### On the shear strain between [1-100] and [11-20] required for a chosen minimum direct gap in Hg3AsSe4I (P6_3mc)

The aim is to find the shear strain between [1-100] and [11-20] that brings the minimum direct gap of Hg3AsSe4I (P6_3mc) to 1.126 eV with a tolerance of 0.005 eV. Calculations are carried out at the PBE+D3(BJ) level in Quantum ESPRESSO. The settings considered here are limited to 0, +1.12, +2.25 and +3.38 %.

A first run is performed at 0 % and gives 1.183 eV.

With the extreme setting yielding an excessive value in the first run, the remaining candidates all lie on a single side. The subsequent calculation at +2.25 % returns 1.125 eV.

This value meets the target within the tolerance, and no further calculations are required.

Interpolating between the calculated points, the target of 1.126 eV itself would be attained at about +2.21 %.